The aim is to find, among 14 crystals that contain tungsten, a crystal whose maximum zone-centre phonon frequency without LO shift is 435.85 cm⁻¹ to within 9.00 cm⁻¹. Each candidate is calculated in turn with r2SCAN using the unnamed plane-wave code.

The table below lists the volume per atom for each candidate, taken from earlier calculations.

| candidate | structure | volume per atom (Å³) |
|---|---|---|
| TaWSi2Ge2 | P4mm | 14.7 |
| TaW2 | I4/mmm | 16.5 |
| WMo3 | P2/m | 15.7 |
| CuW | P4/mmm | 13.7 |
| Ti3W5 | R32 | 16.2 |
| VWSi4 | Cmmm | 13.0 |
| VWSi4 | P4/mmm | 13.0 |
| WSiGe | I4mm | 14.2 |
| TaCuW2 | P4mm | 15.4 |
| TiTaW2 | Cmm2 | 16.6 |
| W5Mo3 | R32 | 16.0 |
| TaWAs2 | Pmm2 | 16.7 |
| W2Mo3 | Fmmm | 15.8 |
| WSi3O8 | Immm | 8.7 |

The choice of candidates is guided by earlier results for crystals that contain tungsten, in which a larger volume per atom has mostly gone together with a lower maximum zone-centre phonon frequency without LO shift. WSi3O8 was calculated first and gives a maximum zone-centre phonon frequency without LO shift of 942.79 cm⁻¹. The result is too high, so a crystal whose volume per atom is larger comes next. That is TaWSi2Ge2 (14.7 Å³), which gives 359.65 cm⁻¹. Following a linear estimate based on the last two results, a volume per atom near 13.9 Å³ should hit the target. Among the candidates left, CuW (13.7 Å³) is nearest and gives 245.69 cm⁻¹. For CuW the value went the wrong way despite the rule of thumb, which shows that the volume per atom alone does not decide the outcome. Even so, the search goes on. Being too low, this calls for a candidate with a volume per atom that is smaller. VWSi4 (Cmmm), at 13.0 Å³, gives 440.32 cm⁻¹. This is the one we were after, which ends the search after four runs.